Here the task is to find which pressure gives Rb2S (antifluorite) a density of 3.26 g/cm³, within 0.02 g/cm³, and PBEsol calculations in VASP do the work. What we have to work with is a fixed set of settings, namely 0, 1, 2 and 3 GPa.

The first run is at 0 GPa, and it comes out at 2.98 g/cm³.
The value so far is too low, and since pressure raises the density, the next setting to try is 1 GPa, which gives 3.13 g/cm³.
Drawing a straight line through the last two points puts the target near 1.9 GPa, so we go to 2 GPa, the closest available setting, and get 3.27 g/cm³.
That result is within the tolerance, and the search ends.